We search 8 crystals of space group Cmmm that contain bromine for one with a formation energy of −0.8072 eV/atom, within 0.0400 eV/atom. Each candidate is calculated separately with PBEsol in Quantum ESPRESSO.

We already have the mean atomic mass for each crystal, listed below.

```json
[
  {"candidate": "Cs2Pb2BrCl5", "mean atomic mass (u)": 93.74},
  {"candidate": "TlBiBr4", "mean atomic mass (u)": 122.16},
  {"candidate": "CrCoBr4", "mean atomic mass (u)": 71.76},
  {"candidate": "InTl2Br3", "mean atomic mass (u)": 127.22},
  {"candidate": "LiAg2Br3", "mean atomic mass (u)": 77.07},
  {"candidate": "FeCuBr4", "mean atomic mass (u)": 73.17},
  {"candidate": "YTlBr4", "mean atomic mass (u)": 102.15},
  {"candidate": "K2PtI2Br2", "mean atomic mass (u)": 98.13}
]
```

Among crystals of space group Cmmm that contain bromine, mean atomic mass and formation energy mostly move in opposite directions: a higher mean atomic mass tends to mean a lower formation energy. This guides our choice.

1. For K2PtI2Br2, the first candidate, the formation energy is −1.1467 eV/atom.
2. That falls short. A lower mean atomic mass should help, so we take LiAg2Br3 with 77.07 u. It yields −0.8082 eV/atom.

That matches −0.8072 eV/atom. The search ends after two runs.